The minimum direct gap of 10 crystals that contain magnesium is calculated one by one with r2SCAN in GPAW until one comes within 0.100 eV of 4.186 eV.

The table below gives the known mean atomic mass of each candidate.

| candidate | mean atomic mass (u) |
|---|---|
| MgCdHgS3 (P3m1) | 72 |
| Mg2As2O7 (C2/m) | 28 |
| Mg3ZnSeS3 (Pm) | 39 |
| MgZn3Se2S2 (Cmm2) | 55 |
| Mg2ZrTiO6 (P4/mmm) | 28 |
| MgB2H8 (P4_2nm) | 5 |
| MgZn4O5 (Imm2) | 37 |
| MgCdHgTe3 (P3m1) | 120 |
| Y2Mg3Bi4 (P-43m) | 121 |
| MgPbSeS (Pmm2) | 86 |

Since earlier results for crystals that contain magnesium show that those with a higher mean atomic mass mostly have a smaller minimum direct gap, the mean atomic mass of each candidate offered a guide to where its minimum direct gap would lie.

For the first candidate, MgCdHgS3, the calculated minimum direct gap is 1.202 eV.

The result lies below the target. The next candidate therefore has a lower mean atomic mass: MgB2H8, at 5 u, which gives 5.841 eV.

This is above the target, and MgZn3Se2S2 is chosen next for its higher mean atomic mass of 55 u. It yields 2.401 eV.

With the value too low, a candidate with a lower mean atomic mass follows. Mg2As2O7, whose mean atomic mass is 28 u, gives 4.253 eV.

This matches the target of 4.186 eV, so the search stops with this crystal.